The task is to find the pressure that gives Ca3HfTiO7 (I4mm) a lattice parameter a of 3.888 Å within 0.005 Å. Each run is an r2SCAN calculation in VASP. The set of possible settings is fixed: 0, 4, 8, 12 and 16 GPa.

The first run, at 0 GPa, gives 3.972 Å. So far the value is too high. The next setting follows from the fact that pressure usually shortens the lattice parameters, which points to 8 GPa. Its result is 3.913 Å. Linearly, the last two runs point to about 11.4 GPa. The nearest setting is 12 GPa, and the calculation there gives 3.887 Å. With this result inside the tolerance, the search is complete after three runs.